Searching crystals of space group P3m1 for a chosen mean nearest-neighbour distance

The question was which of 11 crystals of space group P3m1 had a mean nearest-neighbour distance of 2.673 Å, within 0.030 Å. We calculated the mean nearest-neighbour distance one candidate at a time, with PET-MAD-S 1.6 in UPET. We already had the mean atomic mass for each candidate, as the table below shows.

```
candidate   mean atomic mass (u)
Zn6BeHgS8                     54
Mg2Zn2SeS3                    44
MgZnCd2S4                     55
Si5GeC6                       24
La3YO6                        60
SrAlSiH                       36
Zn5Cd3S8                      58
Ge4SnPb3                     129
HgPbTeS                      142
Pb2TeSe                      155
Mg3ZnO4                       25
```

Among crystals of space group P3m1, earlier results showed a higher mean atomic mass mostly going with a larger mean nearest-neighbour distance, and that guided which candidate we picked.

We started with Mg2Zn2SeS3, which gave 2.381 Å. With the result below the target, we chose La3YO6, which had a higher mean atomic mass at 60 u, and got 2.376 Å. La3YO6 broke the rule of thumb and moved away from the target, so more than mean atomic mass was at play. The search went on. Since the result was below the target, we moved to a higher mean atomic mass and took Ge4SnPb3 (129 u), which gave 2.690 Å. That matched the target of 2.673 Å, and the search ended after three runs.